**Screening crystals of four elements by band gap**

12 crystals of four elements are candidates. Target band gap: 3.69 eV, within 0.20 eV. Each is calculated in turn with r2SCAN+D3(BJ)-ATM+SOC in the unnamed plane-wave code. Mean nearest-neighbour distance for each candidate, from earlier calculations:

```
candidate           mean nearest-neighbour distance (Å)
Ga4Te2SeS (P3m1)                                  2.481
CdAg2GeTe4 (I-42m)                                2.685
Al4Te2SeS (P3m1)                                  2.517
H4CSN2 (Pmc2_1)                                   1.141
ThLaW2B8 (Amm2)                                   2.056
Li2ZrTeO6 (R3)                                    1.944
TeH4CN2 (Pnma)                                    1.191
H4SeCN2 (Pmc2_1)                                  1.162
H4CN2O (Pnma)                                     1.074
CdCu2GeTe4 (I-42m)                                2.602
In4Te2SeS (P3m1)                                  2.711
Zn3Be3Te4Se2 (P1)                                 2.376
```

For crystals of four elements, earlier results link a larger mean nearest-neighbour distance mostly to a smaller band gap, which guides the next choice.

1. Zn3Be3Te4Se2 first: 2.12 eV.
2. The result is too low, so Li2ZrTeO6 follows, its mean nearest-neighbour distance smaller at 1.944 Å. Result 3.79 eV.

That meets the target. The search ends with this crystal after two runs.